The aim was to find which of 8 crystals of space group C2/m that contain selenium had a Young's modulus of 55 GPa, within 1 GPa. The Young's modulus was calculated for one candidate at a time with SevenNet-0+D3(BJ) in SevenNet.

For each candidate the formation energy was known from earlier calculations, as listed in the following table.

```
candidate    formation energy (eV/atom)
BiSbTeSe2                         -0.29
Na2CeYSe4                         -1.70
PtSnSe2S2                         -0.39
GeSn2Se6                          -0.36
Sn3Se2S4                          -0.50
Bi4Se3S3                          -0.44
Bi2Sb2Te5Se                       -0.23
Sn2Se3S                           -0.45
```

The choice was guided by earlier results for crystals of space group C2/m that contain selenium, in which a higher formation energy mostly went with a lower Young's modulus.

1. Bi4Se3S3 came first and gave a Young's modulus of 41 GPa.
2. This was too low, so a crystal with a lower formation energy came next: Na2CeYSe4, whose formation energy was -1.70 eV/atom. It gave 56 GPa.

This was the crystal that was sought, and the search stopped after two runs.